A shortest interatomic distance of 2.68 Å, within 0.04 Å, is wanted from one of 10 crystals that contain lead. Calculations with PBEsol in the unnamed code test the candidates one after another.

The mean atomic mass of every candidate is known in advance. It is listed below.

| candidate | structure | mean atomic mass (u) |
|---|---|---|
| PbI2 | 2H-MoS2 type | 153.67 |
| PbO2 | Pnma | 79.73 |
| PbTe | rock salt | 167.40 |
| PbF2 | anatase | 81.73 |
| Ba3PbO | Pm-3m | 127.04 |
| PbO2 | Pbcn | 79.73 |
| PbAu2 | cubic Laves | 200.38 |
| Ca3PbO | Pm-3m | 68.69 |
| PbGeO3 | cubic perovskite | 65.57 |
| PbSe | rock salt | 143.09 |

For crystals that contain lead, earlier results show that a higher mean atomic mass mostly goes with a larger shortest interatomic distance. This guides the choice. The first candidate is PbO2 (Pnma). Its shortest interatomic distance comes out as 2.21 Å. That is too low. So we take a crystal with a higher mean atomic mass: Ba3PbO, at 127.04 u. It gives 2.71 Å. The search succeeds with Ba3PbO, at 2.71 Å, after two runs.